Calculations with LDA, performed in VASP, were used to establish at which strain along [11-20] under uniaxial stress the transverse strain of YHSe (P-6m2) came to 0.276 % within a tolerance of 0.050 %. The calculations were restricted to -2.4, -1.2, +1.2 and +2.4 %, and no other settings were available.

The first run, at +1.2 %, gave -0.238 %.
The current value was too low, and because a crystal that is stretched in one direction usually shrinks across it, the search turned to the side this implied. At -2.4 % the result was 0.502 %.
A linear estimate put the target at approximately -1.3 %. The closest setting that could be used was -1.2 %, where the result was 0.247 %.
This met the target of 0.276 % within the tolerance, and no further runs were made.

The runs described above are listed below in the order in which they were made.

```
strain (%)  transverse strain (%)
1.2                        -0.238
-2.4                        0.502
-1.2                        0.247
```